Question: which of the 9 crystals of space group P4/mmm that contain platinum reaches a transverse speed of sound of 2.46 km/s, within 0.04 km/s? It is answered by calculating one candidate at a time with MACE-MPA-0 in MACE.

From earlier calculations, the candidates have the mean nearest-neighbour distances shown in the table.

```
candidate	mean nearest-neighbour distance (Å)
FeNiPdPt	2.6232
Co2NiPt	2.5728
Al4CoPtRh2	2.5626
CuAgPt2	2.7570
Fe2Ni3Pt	2.5391
Al2Pt9Ge	2.7639
Ni2PdPt	2.6301
MnNi6Pt	2.5326
CoPtW6	2.7355
```

For crystals of space group P4/mmm that contain platinum, earlier results suggest that a larger mean nearest-neighbour distance mostly comes with a lower transverse speed of sound. The candidates are picked with this in mind.

1. Starting with Fe2Ni3Pt, the result is 2.68 km/s.
2. That is too high, so a crystal with a larger mean nearest-neighbour distance comes next: Co2NiPt, with a mean nearest-neighbour distance of 2.5728 Å. It gives 3.04 km/s.
3. With Co2NiPt, the result moved away from the target, which the rule of thumb did not predict. Mean nearest-neighbour distance is not everything, and the search continues. Since the value is too high, the search moves to a larger mean nearest-neighbour distance. The choice is CoPtW6 (2.7355 Å), which gives 1.85 km/s.
4. A straight line through the last two results puts the target at a mean nearest-neighbour distance of about 2.6521 Å. Of the crystals left, Ni2PdPt comes nearest (2.6301 Å) and gives 2.48 km/s.

This is the crystal that was looked for, so the search ends here.